At which pressure does the density of AlB7N8 (P-6m2) reach 2.38 g/cm³, within 0.01 g/cm³? Calculations with PBE+D3(BJ) in VASP 6.6.1 answer this. Runs are possible only at 0, 1, 2 and 3 GPa.

The first run, at 1 GPa, gives 2.33 g/cm³. So far the value is too low. It is known that pressure raises the density. This points to 2 GPa as the next setting. The result is 2.38 g/cm³. This matches the target of 2.38 g/cm³ within the tolerance. The search stops here.